The question was which of 12 crystals of four elements has an effective hole mass of 0.30 mₑ, within 0.05 mₑ. The effective hole mass was calculated with LDA in SIESTA, for one candidate at a time. Before these calculations, the structures were relaxed with HSE06.

The table below gives the minimum direct gap for each candidate, as obtained in earlier calculations.

| candidate | minimum direct gap (eV) |
|---|---|
| KMg4As2P (P4/mmm) | 1.5 |
| AlGaAg2Se4 (I-4) | 0.7 |
| MgSnAsP (I2_12_12_1) | 0.8 |
| Li2AlGaSe4 (I-4) | 2.5 |
| MgSnSbP (I2_12_12_1) | 0.4 |
| MgAlNO (Pmc2_1) | 3.3 |
| Zn2Cd2SeS3 (R3m) | 1.1 |
| AlHgNO (Pmma) | 2.3 |
| AlGaCu2Se4 (I-4) | 0.6 |
| AlCdNO (Pmc2_1) | 1.6 |
| ScHfTaO6 (P4_2nm) | 3.3 |
| RbGaSbH (P3m1) | 0.5 |

Among crystals of four elements, earlier results indicate that the effective hole mass is mostly larger where the minimum direct gap is larger. This served as a guide in the search.

For AlCdNO, the first candidate, the effective hole mass came out as 1.02 mₑ.

The result exceeded the target, and MgSnSbP, whose minimum direct gap was 0.4 eV, was chosen for its smaller minimum direct gap. It gave 0.13 mₑ.

By a linear estimate through the last two results, the target lies at a minimum direct gap of about 0.6 eV. Among the remaining candidates, AlGaCu2Se4 is closest, at 0.6 eV, and gave 0.24 mₑ.

From a straight line through the last two results, a minimum direct gap of about 0.7 eV would be needed. AlGaAg2Se4, with 0.7 eV, is the closest of those left and gave 0.25 mₑ.

This crystal is therefore the one that was looked for, and the search was ended there.